One candidate at a time, PBE calculations in Quantum ESPRESSO are used to find which of 11 crystals of four elements reaches a formation energy of −2.1957 eV/atom, to within 0.0600 eV/atom.

Values of mean nearest-neighbour distance for the candidates are known from earlier calculations and are given in the following table.

```
candidate	mean nearest-neighbour distance (Å)
CdPbSeS (P4/mmm)	2.891
TaPb2BiO6 (P4/mmm)	2.242
CoNiMoSi6 (I4mm)	2.342
LuSc3AlN5 (R3m)	2.225
Al2In4P3N3 (Cm)	2.143
MgZn2CdO4 (Amm2)	2.012
BeCdSi2P4 (I-4)	2.275
Sc2AlGaN4 (C2/m)	2.140
PbSbAsO6 (P312)	1.985
ZrNiRuSi2 (I-4m2)	2.457
LuNbN2F2 (P-4m2)	2.053
```

The selection was guided by earlier results for crystals of four elements, according to which those with a larger mean nearest-neighbour distance mostly have a higher formation energy.

First run, LuSc3AlN5: formation energy −1.7243 eV/atom.

This is too high, so a crystal with a smaller mean nearest-neighbour distance is taken next: LuNbN2F2, with 2.053 Å. It gives −2.2244 eV/atom.

This matches the target within the tolerance, and the search ends with this crystal.